### Which of the crystals with the zinc-blende structure that contain selenium reaches the wanted volume per atom

Task: among 8 crystals with the zinc-blende structure that contain selenium, find one whose volume per atom is 19.1 Å³, within 0.8 Å³. The volume per atom comes from rev-vdW-DF2 calculations in VASP 6.6.1, done one at a time.

The candidates and their known mean atomic masses are as follows.

```
candidate,mean atomic mass (u)
NiSe,69
PbSe,143
CuSe,71
CdSe,96
GeSe,76
FeSe,67
BeSe,44
SnSe,99
```

In crystals with the zinc-blende structure that contain selenium, as earlier results show, the volume per atom mostly rises with the mean atomic mass: a higher mean atomic mass goes with a larger volume per atom. This guides the search. For a start, BeSe is taken. Its volume per atom is 17.2 Å³. The value lies below the target, so the next candidate needs a higher mean atomic mass. FeSe, with 67 u, gives 18.1 Å³. A straight line through the last two results reaches the target at a mean atomic mass near 93 u. Next is CdSe, closest at 96 u, which gives 29.1 Å³. That is too high, so the next candidate has a lower mean atomic mass: NiSe, with 69 u. It gives 18.7 Å³. That settles it: this is the crystal that was looked for.